### Screening crystals that contain arsenic for a chosen density of states near the Fermi level

The search covers 13 crystals that contain arsenic, looking for a density of states near the Fermi level of 0.090 states/eV per atom within 0.020 states/eV per atom. I calculated the density of states near the Fermi level for one candidate at a time, with r2SCAN+D3(BJ) in VASP. For the crystal structures, a relaxation with another method, r2SCAN, was done first.

The table below gives the mean atomic mass of each candidate, which was known in advance.

```json
[
  {"candidate": "GaIn3AsN3 (Pm)", "mean atomic mass (u)": 66.39},
  {"candidate": "MgSn2As2 (R-3m)", "mean atomic mass (u)": 82.31},
  {"candidate": "In2SbAs (R3m)", "mean atomic mass (u)": 106.58},
  {"candidate": "Ga5Sb3As2 (R3m)", "mean atomic mass (u)": 86.37},
  {"candidate": "AlGa4As3N2 (R3m)", "mean atomic mass (u)": 55.87},
  {"candidate": "Ga2InAsN2 (Cm)", "mean atomic mass (u)": 59.53},
  {"candidate": "Mg3Cu3As4 (P-43m)", "mean atomic mass (u)": 56.32},
  {"candidate": "In5Sb3As2 (R3m)", "mean atomic mass (u)": 108.92},
  {"candidate": "Mg4PbAs2P2 (P4/mmm)", "mean atomic mass (u)": 57.36},
  {"candidate": "GaInAsN (Cm)", "mean atomic mass (u)": 68.37},
  {"candidate": "Ga3SbAs2P2 (Cm)", "mean atomic mass (u)": 67.84},
  {"candidate": "Ga2SbAs (R3m)", "mean atomic mass (u)": 84.03},
  {"candidate": "Zn3As2 (Pn-3m)", "mean atomic mass (u)": 69.20}
]
```

A helpful pattern from earlier work on crystals that contain arsenic is that those with a higher mean atomic mass mostly have a lower density of states near the Fermi level. We can use that to decide which candidate to try. I started with Ga3SbAs2P2, which gives 0.046 states/eV per atom. The value is too low. Going to a lower mean atomic mass leads to GaIn3AsN3 at 66.39 u, which gives 0.103 states/eV per atom. This is close enough to the target of 0.090 states/eV per atom, so the search ends here, after two runs.